We screen 13 crystals that contain yttrium for a band gap of 2.8 eV, allowing 0.2 eV, with sequential PBEsol calculations in the unnamed plane-wave code.

For each candidate, the mean nearest-neighbour distance is known from earlier calculations, as the following table shows.

\begin{tabular}{lr}
\hline
candidate & mean nearest-neighbour distance (Å) \\
\hline
LaYPt4Ge4 (P4mm) & 2.6280 \\
YScF6 (C2) & 2.0585 \\
Li2YInO4 (I-4m2) & 2.1945 \\
YInAsN (P3m1) & 2.3089 \\
LuY3O6 (Cm) & 2.2330 \\
YMg3 (Fm-3m) & 3.1423 \\
Y2BiO2 (I4/mmm) & 2.4710 \\
YSc8Ga2InN12 (C2/m) & 2.2026 \\
YRu2P2 (I4/mmm) & 2.4781 \\
LaYPt4Sn4 (P4mm) & 2.7591 \\
LuYAl2O6 (P4/mmm) & 1.9834 \\
YSc7In4N12 (I4mm) & 2.2372 \\
YPt2 (cubic Laves) & 2.8397 \\
\hline
\end{tabular}

The choice of candidates follows a trend seen in earlier results for crystals that contain yttrium. In these, a larger mean nearest-neighbour distance usually comes with a smaller band gap.

Our first calculation, for YMg3, gives 0.0 eV. To bring the value up, we move to LaYPt4Sn4, which has a smaller mean nearest-neighbour distance (2.7591 Å). Its result is 0.0 eV. The result lies below the target, which points to YSc7In4N12 with its smaller mean nearest-neighbour distance of 2.2372 Å. It yields 0.3 eV. This is too low, so we turn to a crystal with a smaller mean nearest-neighbour distance: LuYAl2O6, with a mean nearest-neighbour distance of 1.9834 Å, gives 2.9 eV. With this result inside the tolerance, the search identifies this crystal and concludes after four runs.